At which strain along [1-100] under uniaxial stress does the band gap of ScInN2 (R-3m) come to 1.70 eV, within 0.01 eV? This question is answered here with PBE calculations in the unnamed code. Only the settings 0, +1.5, +3 and +4.5 % were available for the runs.

Starting at 0 %, the calculation returns 1.88 eV. Run one used an end setting and came out too high. That leaves settings on one side only. Next is +1.5 %, which gives 1.86 eV. The last step went in the right direction but not far enough, so the next run was made further on at +4.5 %, which gives 1.69 eV. Since this result lies within the tolerance, the search was complete after three runs.